Here is the search for a formation energy of -1.0798 eV/atom, within 0.0900 eV/atom, among 11 crystals that contain lithium. Each candidate was calculated in turn with PBE in VASP 6.6.1.

Here is the mean nearest-neighbour distance for each candidate, taken from earlier calculations:

```
candidate,structure,mean nearest-neighbour distance (Å)
Li2ScTaTe4,P2/m,2.875
LiMg2,R32,3.098
LiTa2Au,Pmmm,2.738
Rb2LiBiCl6,P4/mmm,2.823
Li3Al2GaO6,P31m,1.796
LiBiS2,P4/mmm,2.725
Li2GdIn,Heusler,2.996
KLiICl,R3m,2.983
Li2MgAg,P4/mmm,2.898
LiAlO2,P4_12_12,1.819
LiMg2Ga,Heusler,2.890
```

To choose, I relied on what earlier results show for crystals that contain lithium: where the mean nearest-neighbour distance is larger, the formation energy is mostly higher too.

Starting with KLiICl, I got a formation energy of -1.6011 eV/atom. That is too low, so the next candidate needed a larger mean nearest-neighbour distance: LiMg2, with 3.098 Å. It gave -0.0305 eV/atom. Going by a straight line through the last two results, a mean nearest-neighbour distance of about 3.021 Å should hit the target. That made Li2GdIn, with 2.996 Å, the next choice, and it gave -0.3036 eV/atom. The search has come to an end without a match. Going by the results so far and the rule that guided the search, the crystal we want should have a mean nearest-neighbour distance between 2.983 Å and 2.996 Å, but none of the untried candidates falls in that range. The closest I got was KLiICl, at -1.6011 eV/atom.